The question to be answered is at which share of Ba replaced by Sr the density of BaO (NiAs type) reaches 5.22 g/cm³, within 0.05 g/cm³. It is answered by calculations with rigid-ion Morse in LAMMPS. It is assumed that runs are possible at 0, 33.3, 66.7, 83.3 and 100 % and at no other settings.

First, the calculation is carried out at 33.3 %. The result is 5.79 g/cm³. The value exceeds the target, but one run does not show which way to go. A further run at 0 % is made, and 6.09 g/cm³ is obtained.

The linear estimate from the last two runs is about 97 %. Since 100 % is the nearest available setting, it is chosen, and it gives 5.01 g/cm³. If the last two points are joined by a straight line, the target is met at roughly 81 %. At 83.3 %, the nearest setting that can be used, the result is 5.23 g/cm³. The required value, 5.22 g/cm³, is reproduced within the tolerance, and the search is concluded.